Among 10 crystals of space group P3m1, which one has a lattice thermal conductivity at 300 K of 10.04 W/(m K), within 1.00 W/(m K)? r2SCAN calculations in the unnamed code are run for one candidate at a time. Debye temperature for each candidate, from earlier calculations:

```json
[
  {"candidate": "Al3GaIn2Sb6", "elastic Debye temperature (K)": 252.4},
  {"candidate": "Zn3TeS2", "elastic Debye temperature (K)": 299.7},
  {"candidate": "Al2GaSbAs2", "elastic Debye temperature (K)": 340.9},
  {"candidate": "GaAlAs2", "elastic Debye temperature (K)": 369.8},
  {"candidate": "Si5Sn", "elastic Debye temperature (K)": 492.7},
  {"candidate": "GaIn2SbAs2", "elastic Debye temperature (K)": 248.5},
  {"candidate": "AlIn2AsP2", "elastic Debye temperature (K)": 328.9},
  {"candidate": "Mg2ZnCdO4", "elastic Debye temperature (K)": 401.4},
  {"candidate": "ZnCd3Te2Se2", "elastic Debye temperature (K)": 175.3},
  {"candidate": "Ga5InAs6", "elastic Debye temperature (K)": 324.7}
]
```

For crystals of space group P3m1, Debye temperature and lattice thermal conductivity at 300 K mostly rise together: a higher Debye temperature, a higher lattice thermal conductivity at 300 K. This guides which candidate comes next.

The search starts with Al2GaSbAs2. The result is 29.59 W/(m K).

Too high, so the search moves to a lower Debye temperature. Al3GaIn2Sb6 has 252.4 K and gives 14.42 W/(m K).

A linear estimate from the last two results gives a Debye temperature of about 226.8 K. The nearest candidate left is GaIn2SbAs2 (248.5 K). Result: 9.88 W/(m K).

This crystal meets the target. Done.